Searching films with (100) faces for a target electron affinity

The aim is to find, among 14 films with (100) faces, a crystal whose electron affinity comes to 3.79 eV within 0.10 eV. The electron affinity of one candidate at a time is calculated with PBEsol in GPAW 26.7.0. Values of the band gap for all candidates, taken from earlier calculations, appear in the following table.

| candidate | crystal structure | film | band gap (eV) |
|---|---|---|---|
| ZnCdO2(100) | Pmn2_1 | 5.1 Å | 1.0 |
| Ga4InAs5(100) | I-4 | 9.1 Å | 0.8 |
| Zn2SeS(100) | Pmn2_1 | 3.9 Å | 3.0 |
| In3AsP2(100) | I-4m2 | 8.4 Å | 1.1 |
| ZnSb2O6(100) | P4_2/mnm | 7.0 Å | 1.6 |
| HfTiO4(100) | – | 8 Å, O at the surface | 3.0 |
| YSc4N5(100) | C2/m | 9.3 Å | 0.6 |
| SiO2(100) | P4_32_12 | 5.0 Å | 6.1 |
| LiSbBr2F2(100) | Pmn2_1 | 3.9 Å | 3.1 |
| Al3Sb2P(100) | Imm2 | 8.4 Å | 0.9 |
| PbBr2(100) | rutile | 17.6 Å | 2.5 |
| MgHg2Te2S(100) | Imm2 | 6.7 Å | 0.7 |
| Li3ICl2(100) | I4/mmm | 11.6 Å | 3.2 |
| ZnCd2SeS2(100) | Imm2 | 6.1 Å | 1.8 |

For films with (100) faces, earlier results show that the band gap and the electron affinity mostly move in opposite directions, with a larger band gap usually meaning a smaller electron affinity. This pattern guided which candidates were tried.

The search starts with PbBr2(100), whose electron affinity comes out at 4.07 eV. Being above the target, this calls for a larger band gap. The next candidate is therefore HfTiO4(100), whose band gap of 3.0 eV leads to 3.84 eV. This crystal is therefore the one the search was looking for, found after two runs.